Here is a search problem. Which of these 9 crystals of three elements has a Young's modulus of 62 GPa to within 10 GPa? We answer it with SevenNet 0.13.0 at the SevenNet-l3i5 level, one candidate after another. Earlier calculations give the volume per atom for each candidate, as listed here.

```
candidate  structure  volume per atom (Å³)
Cd4TeSe3       P-43m                31.398
Ta2NbP3        P-62m                16.004
Fe3Se2S        P-3m1                14.274
HfSnO3          Pnma                14.384
Hf3Ti5N8        P4mm                10.550
Ga2CO            R3m                12.821
FeNiW6          Pm-3                15.140
TiSnS4            Pc                19.814
RbNbSe3         Amm2                28.613
```

Earlier results for crystals of three elements show that those with a larger volume per atom mostly have a lower Young's modulus. We use this to guide the choice. We start with Cd4TeSe3, which gives 35 GPa. Since the result is too low, TiSnS4 comes next. Its volume per atom of 19.814 Å³ is smaller. The calculation gives 56 GPa. So this crystal is the one we were looking for.